For GaTlAsP (Pmm2), the biaxial strain in the (001) plane is sought at which the density comes to 6.37 g/cm³, with a tolerance of 0.01 g/cm³. The runs are PBEsol calculations performed in VASP 6.6.1. Calculations can be carried out only at -1.5, -0.75, 0, +0.75 and +1.5 %.

The search begins at +0.75 %, where the value is 6.33 g/cm³. The current value is too low. It is known that stretching a crystal usually lowers its density. The search therefore moves to -0.75 %, which yields 6.42 g/cm³. The straight line through the two most recent results meets the target at roughly +0.08 %. At 0 %, the nearest setting that can be used, the calculation gives 6.37 g/cm³. Since this is within the tolerance, the search terminates here, having required three runs.